Which of these 12 crystals of space group I-4m2 has a minimum direct gap of 1.34 eV, within 0.09 eV? The minimum direct gap is calculated with LDA in SIESTA, one candidate at a time. The structures used here come from an earlier relaxation with r2SCAN.

Here is the mean atomic mass of every candidate, known beforehand:

```
candidate   mean atomic mass (u)
Sc3Si2N3O4                 24.75
KScAg4O4                   57.95
ZnCd2Se3                   87.85
Al2GaAs2P                  50.75
ZrTiO4                     33.85
Cd5Se2S3                   81.62
TiSiO4                     23.32
Sc2SnTe4                  102.72
Al2GaSbAs2                 65.88
SiGe5                      65.21
TiGeO4                     30.75
TiSnO4                     38.43
```

The choice is guided by earlier results for crystals of space group I-4m2, where the minimum direct gap is mostly smaller when the mean atomic mass is higher.

First up is ZrTiO4. Its minimum direct gap comes out at 2.46 eV. That is too high, so next comes a crystal with a higher mean atomic mass: SiGe5, at 65.21 u. It gives 0.33 eV. A linear estimate from the last two results points to a mean atomic mass of about 50.34 u. The closest remaining candidate is Al2GaAs2P, at 50.75 u, and it gives 1.38 eV. So this is the crystal we were looking for.